Searching among crystals of space group R3m that contain arsenic for a given elastic constant C44

Candidates from a set of 12 crystals of space group R3m that contain arsenic are calculated in turn, with SevenNet-l3i5 in SevenNet, until one has an elastic constant C44 within 1 GPa of 31 GPa. Values of the mean nearest-neighbour distance from earlier calculations are given below for all candidates.

```
candidate   mean nearest-neighbour distance (Å)
Al4GaAs5                                   2.48
AlGa4AsP4                                  2.39
GaBSbAs                                    2.24
AlBAs2                                     2.22
Al5SbAs3P                                  2.48
Ga5SbAs3P                                  2.47
Ga5As2P3                                   2.40
Al5Sb4As                                   2.64
Ga3In4As7                                  2.57
In4AsP2N                                   2.44
In5SbAs3P                                  2.67
AlGa6As4P3                                 2.42
```

For crystals of space group R3m that contain arsenic, earlier results indicate that the elastic constant C44 is mostly lower where the mean nearest-neighbour distance is larger. This serves as a guide. The first candidate is Al5SbAs3P. Its elastic constant C44 comes out as 27 GPa. To raise the value, a candidate with a smaller mean nearest-neighbour distance is taken: Ga5As2P3, at 2.40 Å. The result is 31 GPa. This crystal is the one sought, and the search ends.